# Search over pressure for a wanted mean nearest-neighbour distance of ScGaIn2N4 (P3m1)

It was to be found at which pressure the mean nearest-neighbour distance of ScGaIn2N4 (P3m1) comes to 2.064 Å, within 0.002 Å. For this, calculations were run with PBE in VASP 6.6.1. No runs can be made at settings other than 0, 2.5, 5, 7.5 and 10 GPa.

At 0 GPa, the first run gave 2.076 Å. The run so far gave a value that is too high, and pressure usually brings the atoms closer together. This points towards 5 GPa, which was run next and gave 2.053 Å.

The last two runs, joined by a straight line, reach the target at about 2.6 GPa. The run at 2.5 GPa, the nearest available setting, gave 2.064 Å. This agrees with the target of 2.064 Å within the tolerance. In total, three runs were made.